# On the share of K replaced by Rb required for a given volume per atom of KNbO3 (R3m)

The aim was a volume per atom of 13.20 Å³ for KNbO3 (R3m), to within 0.03 Å³, by adjusting the share of K replaced by Rb. The calculations used PBEsol in VASP 6.6.1. The available settings are limited to 0, 33.3, 66.7 and 100 %, so the answer has to be taken from among these.

At 100 %, the calculation gives 13.41 Å³. With the first run at the end of the available range giving a value that is too high, all remaining settings lie on one side of it. Of these, 33.3 % is tried next and gives 13.01 Å³.

Linearly, the target would be reached at about 65 %. The nearest setting available is 66.7 %, and it yields 13.21 Å³. This lies within the tolerance, so the search ends here.